Using PET-MAD-S 1.6 in UPET 0.3.1, we searched for the share of C replaced by Si at which the density of C (diamond) equalled 3.53 g/cm³ within 0.06 g/cm³. The available settings were 0, 25, 62.5, 75 and 100 %, and no calculations were made between or beyond them.

We began at 25 % and obtained 3.35 g/cm³. As the first value was too low and its trend unknown, a second run was made at 0 %, which gave 3.55 g/cm³. The result was close enough to 3.53 g/cm³, within the tolerance, and the search stopped here.